Which of 8 crystals that contain phosphorus has a minimum direct gap of 4.84 eV, within 0.06 eV? The minimum direct gap is calculated for one candidate at a time, with PBE in CP2K. The crystal structures were relaxed beforehand with LDA. Each candidate's mean atomic mass is known in advance:

```
candidate    structure  mean atomic mass (u)
GaIn5P6             Pm                    69
Al2Ga2In3P7        R3m                    54
NaAg2PS4         I-42m                    50
Al2AsP             R3m                    40
LaPO4             Cmcm                    39
Os2P2NCl            Pc                    82
GaAlP2            P3m1                    40
AlIn2As2P           Cm                    73
```

For crystals that contain phosphorus, earlier results link mean atomic mass and minimum direct gap. A higher mean atomic mass mostly means a smaller minimum direct gap. The next candidate is chosen on that basis.

The first candidate is Al2AsP. Its minimum direct gap comes out as 2.22 eV. Too low. So the next pick has a lower mean atomic mass. LaPO4, with 39 u, gives 4.86 eV. The target was 4.84 eV. This crystal meets it. No further candidates are needed.